The in-plane stress of Co2NiRuSi8 (Cmmm) is to be brought to 3.4 GPa, within 0.4 GPa, by varying the biaxial strain in the (001) plane. Each run is a PET-OMat-S calculation in UPET. Runs are possible only at the following settings: -2, -1, +1 and +2 %.

A first run at +1 % yields 2.0 GPa. +2 % is chosen next, because the value is too low and more stretching needs more tensile stress. It gives 3.6 GPa.

This lies within the tolerance of the target, so no further run is needed. Total: two runs. Interpolation between the runs puts exactly 3.4 GPa at about +1.88 %.